# Density across crystals that contain chlorine: locating a match

One candidate at a time, PBE calculations in Quantum ESPRESSO give the density of 9 crystals that contain chlorine until one reaches 4.31 g/cm³, within 0.08 g/cm³.

Each candidate comes with a known mean atomic mass, as follows:

```
candidate,mean atomic mass (u)
Cs2RhI3Cl3 (R3m),95.09
K3Co2Cl7 (I4/mmm),40.28
K3Mn2Cl7 (I4/mmm),39.61
Li6ZnCl8 (Fm-3m),26.04
Cs3Tl2Cl5 (P4/mmm),98.47
Cs2NaLaCl6 (Fm-3m),64.04
Cs2LaAgCl6 (Fm-3m),72.53
CsPbBr2Cl (P4/mmm),107.07
K6CdCl8 (Fm-3m),42.04
```

Among crystals that contain chlorine, those with a higher mean atomic mass mostly have a higher density, according to earlier results. The choice follows that. To begin, Li6ZnCl8 was calculated. It gives 2.36 g/cm³. Below target, so Cs2RhI3Cl3 is chosen for its higher mean atomic mass of 95.09 u. It yields 4.04 g/cm³. Linear estimate from the last two results: a mean atomic mass near 106.19 u. Of the remaining candidates, CsPbBr2Cl, at 107.07 u, comes nearest. Result: 4.30 g/cm³. With this result, the crystal sought is identified.